**Thickness of a film with (0001) faces needed for a given minimum direct gap of AlGaO3 (R-3)**

The question is at which thickness of a film with (0001) faces the minimum direct gap of AlGaO3 (R-3) reaches 2.667 eV, within 0.040 eV. Calculations with PBE in VASP answer it. Runs are available only at 4.5, 8.9, 13.4 and 17.9 Å.

The first setting is 17.9 Å. It gives 3.534 eV. The starting setting was the most extreme one available. Its value exceeded the target. Settings on the far side do not exist, so the search moved the other way. With 13.4 Å, the value is 3.504 eV. The step went the right way. It did not reach the target, so 8.9 Å is next. It gives 3.455 eV. The direction was right, and the step was too small. At 4.5 Å, further on, the result is 2.657 eV. The target of 2.667 eV is reached within the tolerance. The search ends here after four runs.